This section records a search for the shear strain between [001] and [110] at which the minimum direct gap of CaSe (rock salt) equals 2.756 eV to within 0.005 eV. All runs used WC in FLEUR. The structures used here were relaxed beforehand with PBEsol. My runs can be set up at 0, +1.12, +2.25 and +3.38 % and nowhere else.

My first run was at 0 %, and the result is 2.857 eV. At the extreme setting used first, the result was too high. I therefore turned to the remaining side and ran +2.25 %, which gives 2.789 eV.

A straight line through the last two runs reaches the target at about +3.3 %. The nearest setting available is +3.38 %, which gives 2.753 eV. The result meets the target of 2.756 eV within the tolerance, so the search ends after three runs.

For reference, I give every run in the table below, in the order of calculation.

| strain (%) | minimum direct gap (eV) |
|---|---|
| 0 | 2.857 |
| 2.25 | 2.789 |
| 3.38 | 2.753 |